We want a crystal among 10 crystals that contain scandium whose longitudinal speed of sound is 4.5 km/s to within 0.2 km/s. Each candidate is calculated separately with PET-OMAD-S in UPET.

Each candidate's volume per atom is already available from earlier calculations, as shown here.

```
candidate          volume per atom (Å³)
ScAlGa4N6 (P3m1)                 11.682
Sc6AlN7 (R-3m)                   10.722
LuMg3Sc2 (P-3m1)                 23.356
ScAl3N4 (Cm)                     11.337
Sc4AlInN6 (Pmmm)                 10.962
ScAlGa2N4 (P3m1)                 11.831
ScGaCu2 (Heusler)                14.182
Sc3InB (Pm-3m)                   19.924
Sc4Al3GaN8 (Pm)                   9.961
LuScIn2N4 (P2/m)                 12.259
```

Earlier calculations on crystals that contain scandium show volumes per atom and longitudinal speeds of sound mostly moving in opposite directions: a larger volume per atom tends to come with a lower longitudinal speed of sound. The search relies on this.

For LuScIn2N4, the first candidate, the calculated longitudinal speed of sound is 6.3 km/s. This is too high, so the next candidate has a larger volume per atom: Sc3InB, at 19.924 Å³. It gives 5.6 km/s. To bring the value down, the next choice has a larger volume per atom: LuMg3Sc2, with 23.356 Å³, giving 4.4 km/s. This is the crystal the search was looking for. It took three runs.